### Density across crystals of three elements: progress toward a match

The question for this part of the work was which of 10 crystals of three elements reaches a density of 6.76 g/cm³, within 0.40 g/cm³. We answered it with PBEsol calculations in Quantum ESPRESSO, one candidate after another.

The following table lists the candidates together with their mean atomic mass, known in advance.

\begin{tabular}{lrr}
\hline
candidate & structure & mean atomic mass (u) \\
\hline
Co3RuSi4 & R3 & 48.78 \\
SrMnO3 & I4/mcm & 38.11 \\
Sc6GaN7 & R-3m & 31.25 \\
V3GeN & Cmcm & 47.89 \\
Ta3W2C5 & R-3m & 97.06 \\
TaPtSi & Pnma & 134.71 \\
GaAl3As4 & P-43m & 56.29 \\
Ta2WMo2 & Fmmm & 147.53 \\
SrCaBi & I4/mmm & 112.23 \\
TaNb2N3 & Immm & 68.13 \\
\hline
\end{tabular}

For crystals of three elements, previous results indicate that the density tends to be higher where the mean atomic mass is higher, and the choice of the next candidate followed this trend.

For Co3RuSi4, the first candidate, the density turned out to be 7.22 g/cm³. Since the value lay above the target, the next candidate was SrMnO3, which has a lower mean atomic mass of 38.11 u, and its calculation returned 5.91 g/cm³. From a linear estimate based on the last two results we expected the target near a mean atomic mass of 45.03 u, so we took V3GeN, the closest remaining candidate at 47.89 u, and obtained 6.90 g/cm³. That matches the target of 6.76 g/cm³, and the search was complete.